**Screening crystals that contain gallium by minimum direct gap**

We search 8 crystals that contain gallium for one with a minimum direct gap of 1.9 eV within 0.1 eV, calculating the minimum direct gap with HSE06 in VASP for one candidate at a time. The structures come from a prior relaxation with PBEsol. We list the known mean atomic mass of all candidates below.

| candidate | structure | mean atomic mass (u) |
|---|---|---|
| CaLi3GaTe4 | P-43m | 71.2 |
| GaIn3N4 | P-43m | 58.8 |
| YScGa2O6 | P2_1/c | 36.9 |
| GaBSb2 | P-4m2 | 81.0 |
| YAl2GaN4 | Cm | 33.6 |
| Sc2GaN3 | I4/mmm | 33.6 |
| YScGaN3 | P3m1 | 40.9 |
| YAl4GaN6 | Cm | 29.2 |

In earlier results for crystals that contain gallium, the minimum direct gap is mostly smaller where the mean atomic mass is higher. This guides which candidate we examine next. For YScGa2O6, the first candidate, we obtain a minimum direct gap of 4.0 eV. To bring the value down, we select GaIn3N4, whose mean atomic mass of 58.8 u is higher, and obtain 1.0 eV. Being below the target, this points to a crystal with a lower mean atomic mass, and YScGaN3, at 40.9 u, yields 3.0 eV. Search terminated without result. From the results so far and the search rule, the sought crystal should have a mean atomic mass between 40.9 u and 58.8 u. None of the untried candidates falls in this interval. Closest value obtained: 1.0 eV, for GaIn3N4.